## Point defects in crystals that contain magnesium screened by defect formation energy

The question is which of 13 point defects in crystals that contain magnesium reaches a defect formation energy of 1.93 eV to within 0.20 eV. Candidates are calculated one after another with PBEsol in Quantum ESPRESSO 7.5.

The outward shift of the neighbours of each candidate is known from earlier calculations and is listed below.

| candidate | crystal structure | defect | mean outward shift of neighbours (Å) |
|---|---|---|---|
| MgZn2CdO4 | Pm | Mg vacancy, cell of 31 atoms | 0.4 |
| RbMgF3 | P6_3/mmc | Rb vacancy (site 1 of 2), cell of 29 atoms | 0.0 |
| LiMgBi | half-Heusler | Mg vacancy, cell of 23 atoms | -0.1 |
| LaMgNi4 | F-43m | La vacancy, cell of 23 atoms | -0.2 |
| MgZnO2 | P-4m2 | Zn-on-Mg antisite, cell of 32 atoms | 0.0 |
| MgZnCdO3 | P3m1 | O vacancy (next to 3 Cd and 3 Zn), cell of 23 atoms | 0.0 |
| MgZn2Cd3O6 | P3m1 | O vacancy (site 3 of 6), cell of 35 atoms | -0.3 |
| MgGeO3 | C2/m | Ge-on-Mg antisite, cell of 30 atoms | 0.1 |
| MgCdTe2 | R3m | Cd-on-Te antisite (next to 3 Cd and 1 Mg), −2% biaxial strain in the (0001) plane, cell of 28 atoms | -0.2 |
| MgTiO3 | C2/m | O vacancy (5-fold site), cell of 29 atoms | 0.1 |
| Mg2Sn | antifluorite | Sn vacancy, cell of 23 atoms | -0.1 |
| Mg3ZnO4 | R-3m | Zn-on-Mg antisite (site 2 of 2), cell of 32 atoms | 0.0 |
| MgZnSi2O6 | R3 | Mg vacancy, cell of 39 atoms | 0.1 |

The choice is guided by earlier results for point defects in crystals that contain magnesium: in most of them, a larger outward shift of the neighbours is accompanied by a higher defect formation energy.

Candidate 1: the O vacancy in MgZnCdO3. Result: 3.30 eV. The result exceeds the target. The next candidate therefore has a smaller outward shift of the neighbours: the Mg vacancy in LiMgBi (-0.1 Å), which gives 1.97 eV. This crystal is therefore the one sought, and no further candidates are examined.